For ZrO2 (P4_2/nmc), the pressure is varied until the density lies within 0.009 g/cm³ of 6.308 g/cm³. The density at each setting is calculated with PBEsol in CP2K. Runs are available only at 0, 2, 4 and 6 GPa.

At 0 GPa, the starting point, the result is 6.127 g/cm³. The current value is too low, and pressure raises the density. This points to 2 GPa as the next setting. It gives 6.205 g/cm³. A straight line through the last two runs reaches the target at about 4.6 GPa. The nearest available setting, 4 GPa, gives 6.261 g/cm³. The last two results, joined by a straight line, point to about 5.7 GPa. We run the nearest available setting, 6 GPa, and obtain 6.314 g/cm³. The value falls inside the tolerance, and the search ends here.

The runs described above are summarized below in chronological order.

| pressure (GPa) | density (g/cm³) |
|---|---|
| 0 | 6.127 |
| 2 | 6.205 |
| 4 | 6.261 |
| 6 | 6.314 |